The question is which of 9 crystals of space group Imma has a density of 5.627 g/cm³, within 0.300 g/cm³. The density is calculated with PBE in VASP 6.6.1, one candidate after the other.

Each candidate's mean atomic mass is already known. It is listed below.

| candidate | mean atomic mass (u) |
|---|---|
| CaMgHN | 19.8 |
| LuFePt | 142.0 |
| MgSnO2 | 43.8 |
| Mg2NbO4 | 29.4 |
| MnFeNi5Pt | 74.9 |
| BaPbO3 | 78.5 |
| LaAlO3 | 42.8 |
| CrFeCoO4 | 33.0 |
| AlGaH6 | 12.8 |

Among crystals of space group Imma, a higher mean atomic mass mostly goes with a higher density. Earlier results show this, and the search uses it. The search begins with MnFeNi5Pt, which gives 10.396 g/cm³. Above the target, so we move to a lower mean atomic mass. Mg2NbO4 has 29.4 u and gives 4.237 g/cm³. A straight line through the last two results points to a mean atomic mass of about 39.7 u. So LaAlO3, with 42.8 u, is next. This gives 6.374 g/cm³. By a straight line through the last two points, the target lies at a mean atomic mass near 38.1 u. We pick CrFeCoO4, with 33.0 u. It gives 5.437 g/cm³. This crystal meets the target of 5.627 g/cm³. The search ends here.